### Searching crystals of three elements for a target formation energy

The task is to find, among 13 crystals of three elements, a crystal whose formation energy lies within 0.08 eV/atom of −1.44 eV/atom. Candidates are calculated one after the other with PBEsol in VASP. Earlier calculations give the following mean nearest-neighbour distance for each of the candidates.

| candidate | mean nearest-neighbour distance (Å) |
|---|---|
| La2Br3F3 (P-6) | 2.697 |
| Sc2CuS4 (I4/mmm) | 2.316 |
| HgPdS2 (P3m1) | 2.458 |
| FeRuSi4 (R-3m) | 2.319 |
| Al3CuRu (I4mm) | 2.557 |
| Sc3InN (Pm-3m) | 2.393 |
| InAu4Ge (R3) | 2.758 |
| Ge2Bi2Te5 (Cm) | 2.873 |
| AlGa5As6 (P31m) | 2.449 |
| Zn2PF (R-3m) | 2.433 |
| In2AsP (I-42d) | 2.571 |
| LaCuO3 (cubic perovskite) | 2.069 |
| Ga4As3P (P-43m) | 2.405 |

Earlier results for crystals of three elements show that those with a larger mean nearest-neighbour distance mostly have a higher formation energy. This guides the choice of the next candidate.

1. The first result is that of LaCuO3: −2.11 eV/atom.
2. With the value too low, a candidate with a larger mean nearest-neighbour distance follows. FeRuSi4, whose mean nearest-neighbour distance is 2.319 Å, gives −0.37 eV/atom.
3. This is too high, so a crystal with a smaller mean nearest-neighbour distance is next: Sc2CuS4, whose mean nearest-neighbour distance is 2.316 Å. It gives −1.01 eV/atom.

For reference, the mean nearest-neighbour distance sought lies in the interval from 2.069 Å to 2.316 Å, as follows from the results so far and the rule used to choose candidates. The untried candidates all lie outside this interval. The search therefore closes without a match, and the closest computed value is −1.01 eV/atom, for Sc2CuS4.